### Which of the crystals of space group Pna2_1 reaches a target band gap

To identify which of 8 crystals of space group Pna2_1 has a band gap of 3.23 eV within 0.10 eV, we calculate the candidates one at a time with PBE0@PBE in GPAW 26.7.0. Before these calculations, the crystal structures are relaxed with PBE. We list the known mean atomic mass of all candidates below.

| candidate | mean atomic mass (u) |
|---|---|
| SiO2 | 20 |
| NaGaO2 | 31 |
| InAlN2 | 42 |
| ZnSnN2 | 53 |
| ZnSiN2 | 30 |
| MgSiN2 | 20 |
| LiInSe2 | 70 |
| ZnGeN2 | 42 |

Among crystals of space group Pna2_1, a higher mean atomic mass mostly goes with a smaller band gap in earlier results. We use this trend to choose the next candidate.

We start with NaGaO2, whose band gap comes out at 5.20 eV. Being above the target, this points to a crystal with a higher mean atomic mass, and InAlN2, at 42 u, yields 3.22 eV. This crystal therefore matches the target of 3.23 eV, and the search stops after two runs.